## Which biaxial strain in the (0001) plane gives the target mean nearest-neighbour distance for Li8HfO6 (R-3)

I searched for the biaxial strain in the (0001) plane that gave Li8HfO6 (R-3) a mean nearest-neighbour distance of 1.9670 Å within 0.0020 Å, calculating each setting with PBEsol in SIESTA. Only the settings -1, 0, +1 and +2 % were available for runs, so I could not check anything in between.

I started at 0 %, which gave 1.9399 Å. With the result too low, I used the fact that stretching a crystal usually moves its atoms apart to pick the side of the next step. +1 % gave 1.9529 Å. Drawing a straight line through the last two results put the target at roughly +2.1 %, so I ran the closest available setting, +2 %. It gave 1.9660 Å. That matched the target of 1.9670 Å within the tolerance, so I stopped.

Below is the full list of runs, in the same order as they were made.

| strain (%) | mean nearest-neighbour distance (Å) |
|---|---|
| 0 | 1.9399 |
| 1 | 1.9529 |
| 2 | 1.9660 |